## Tuning the mean nearest-neighbour distance of AlIn2Sb2As (Imm2) by biaxial strain in the (001) plane

The question is which biaxial strain in the (001) plane brings the mean nearest-neighbour distance of AlIn2Sb2As (Imm2) to 2.677 Å, within 0.002 Å. It is answered with SevenNet-0 in SevenNet. Values are available at -4.5, -3, -1.5 and 0 %. Other settings have no entries.

At 0 %, the first run gives 2.700 Å. The last value was too high. It is known that stretching a crystal usually moves its atoms apart. The next run therefore uses -1.5 %, and the result is 2.688 Å. The last two runs give a linear estimate of about -2.9 %. The next run is at -3 %, the nearest available setting. It gives 2.676 Å. The target is met within the tolerance. The search ends after three runs.